**Finding the pressure that gives CaTiO3 (cubic perovskite) a chosen mean nearest-neighbour distance**

This example asks at which pressure the mean nearest-neighbour distance of CaTiO3 (cubic perovskite) equals 2.089 Å, to within 0.003 Å. We answer it by calculations in MACE 0.3.16 with MACE-MPA-0. Calculations are available only at the following settings: 0, 4, 8, 12 and 16 GPa.

A first run at 0 GPa yields 2.105 Å. The value so far is too high. Since pressure usually brings the atoms closer together, the next setting should lie on the side this indicates, so we try 4 GPa. It gives 2.091 Å. The search therefore ends after two runs, since the result is within the tolerance.